The aim is to find, among 12 crystals of space group P-4m2 that contain oxygen, one with a Young's modulus of 91 GPa within 8 GPa. Candidates are calculated one by one using MACE-MPA-0 in MACE.

For reference, the table below lists the formation energy of every candidate, taken from earlier calculations.

| candidate | formation energy (eV/atom) |
|---|---|
| Zn3CdO4 | −1.446 |
| Cs2K3AgTeO2 | −1.031 |
| Nb2AsPO10 | −2.307 |
| Lu2TaNbSi4O16 | −3.105 |
| MgCuO2 | −1.627 |
| Zn3CdTe2O2 | −0.759 |
| MgZnO2 | −2.165 |
| Hf4TiSi2SnO16 | −3.135 |
| Al2CO | −1.339 |
| ZnCdO2 | −1.333 |
| Cu2SeO | −0.342 |
| Cu2SO | −0.378 |

Earlier results for crystals of space group P-4m2 that contain oxygen show that those with a higher formation energy mostly have a lower Young's modulus, and this guides the choice of the next candidate.

We begin with Nb2AsPO10, which gives 118 GPa. Since the value is too high, MgZnO2 is tried next because of its higher formation energy of −2.165 eV/atom. Its result is 117 GPa. The result lies above the target. We therefore move to a higher formation energy and try MgCuO2 (−1.627 eV/atom), which gives 97 GPa. This crystal meets the target of 91 GPa, which concludes the search after three runs.